Which biaxial strain in the (001) plane brings the density of SrZrO3 (Imma) to 5.42 g/cm³ within 0.01 g/cm³? Runs with PBE in CP2K answer this. The available settings are -2.4, -1.6, -0.8 and 0 %. No other settings can be run.

The first run, at 0 %, gives 5.24 g/cm³. The value so far is too low. Since stretching a crystal usually lowers its density, the next setting is -0.8 %. It gives 5.30 g/cm³. A straight line through the last two points gives about -2.40 %. The nearest available setting is -2.4 %. It yields 5.42 g/cm³. This lies within the tolerance of the target. The search took three runs.